Adjusting biaxial strain in the (0001) plane to reach a given mean nearest-neighbour distance in Li4TaV2BiO12 (R3)

Task: find the biaxial strain in the (0001) plane at which the mean nearest-neighbour distance of Li4TaV2BiO12 (R3) reaches 1.870 Å, within 0.001 Å. Calculations with PBEsol in the unnamed code answer this. Permitted settings for the runs are 0, +0.8, +1.6 and +2.4 %. Intermediate values are not available.

Starting at 0 % gives 1.867 Å. Stretching a crystal usually moves its atoms apart. As the value is too low, +1.6 % is the next setting to try. It gives 1.876 Å. From a straight line through the last two points, the target lies near +0.53 %. At +0.8 %, the nearest setting, the result is 1.872 Å. Look at 0 % and +0.8 %. No other setting lies between them. The target of 1.870 Å falls between their results. But both results miss the tolerance. So the search ends with +0.8 % as the closest, at 1.872 Å. Drawing a straight line between the two results gives about +0.48 %.